Which strain along [111] under uniaxial stress gives ZnTe (zinc blende) a transverse strain of 0.268 %, within 0.050 %? Runs with bond-order in LAMMPS settle it. You can run the calculation at -1.6, -0.8, +0.8 and +1.6 %, but at no other setting.

The first run, at +1.6 %, gives -0.462 %. The current result is too low. Because a crystal that is stretched in one direction usually shrinks across it, the step goes to -0.8 %. It gives 0.252 %. The result is close enough to 0.268 %, and the search ends here.